## Finding a target density of states near the Fermi level among crystals that contain titanium

Which of 11 crystals that contain titanium has a density of states near the Fermi level of 1.441 states/eV per atom, within 0.030 states/eV per atom? To find out, the density of states near the Fermi level is calculated with PBE in SIESTA for one candidate at a time.

We begin from the mean nearest-neighbour distance of the candidates, taken from earlier calculations and given in the table that follows.

| candidate | mean nearest-neighbour distance (Å) |
|---|---|
| Ti2O (CdI2 type) | 2.150 |
| TiAlGa2P4 (Pm) | 2.406 |
| TiVC2 (P4/mmm) | 2.117 |
| YTiCoNi (Pmc2_1) | 2.506 |
| TiIrO4 (I-4m2) | 1.977 |
| Ti4TeS3 (P-6m2) | 2.530 |
| TiWMoC2 (R3m) | 2.125 |
| Ti2AlRu (P4/mmm) | 2.695 |
| ScTiSb2O6 (Pmm2) | 1.993 |
| TiWC (R3m) | 2.115 |
| TiRh (CsCl type) | 2.696 |

We know from earlier results that, within crystals that contain titanium, a larger mean nearest-neighbour distance usually comes with a higher density of states near the Fermi level, and we let this guide the choice.

The first candidate is TiWMoC2. Its density of states near the Fermi level is 0.677 states/eV per atom.

To raise the value, the next candidate is TiRh, with a larger mean nearest-neighbour distance, namely 2.696 Å. Its result is 1.422 states/eV per atom.

This crystal therefore meets the target of 1.441 states/eV per atom within the tolerance, and the search ends after two runs.